Worked exercise: using PBEsol in the unnamed plane-wave code, determine the biaxial strain in the (001) plane for which the net spin moment per atom of Cr2CoSe4 (C2/m) equals 0.824 μB to within 0.009 μB. It should be borne in mind that the computations are limited to -1.5, 0, +1.5 and +3 %.

Starting at +1.5 %, the result is 0.999 μB. The value is above the target. One run alone does not show the direction to move in, so we try −1.5 % next and obtain 0.829 μB. This meets the target of 0.824 μB within the tolerance, and the search ends after two runs.